## Searching crystals that contain zinc for a target formation energy

Can one of 11 crystals that contain zinc reach a formation energy of -1.6973 eV/atom? A match within 0.0600 eV/atom counts. We test candidates one after another with PBE+D3(BJ), run in CP2K.

We already know the mean atomic mass of all candidates. Here it is.

| candidate | mean atomic mass (u) |
|---|---|
| Zn5CdS6 (Amm2) | 52.6 |
| ZnHgTeS (P-4m2) | 106.4 |
| SrCa3Zn2N4 (Amm2) | 39.5 |
| MgZnO2 (P3m1) | 30.4 |
| ZnSnN2 (P-6m2) | 53.0 |
| Zn3SeS2 (I-4m2) | 56.5 |
| ZnHgSbI (P3m1) | 128.7 |
| ZnCdTe2 (I-42d) | 108.2 |
| Mg2ZnCl6 (C2/m) | 36.3 |
| ZnSe (NiAs type) | 72.2 |
| Zn3TeSe2 (P-3m1) | 80.3 |

A rule of thumb guides the next pick. In earlier results for crystals that contain zinc, those with a higher mean atomic mass mostly have a higher formation energy. First up is Zn3TeSe2, with a formation energy of -0.3573 eV/atom. Too high. MgZnO2 has a lower mean atomic mass, namely 30.4 u, so it comes next. It gives -2.0326 eV/atom. Draw a straight line through the last two points. It reaches the target at a mean atomic mass of roughly 40.4 u. SrCa3Zn2N4, at 39.5 u, is the closest match left. It gives -0.7450 eV/atom. A straight line through the last two results puts the target at a mean atomic mass of about 32.8 u. Of the crystals left, Mg2ZnCl6 comes closest, at 36.3 u. It gives -1.7122 eV/atom. So the search has found its crystal. It took four runs.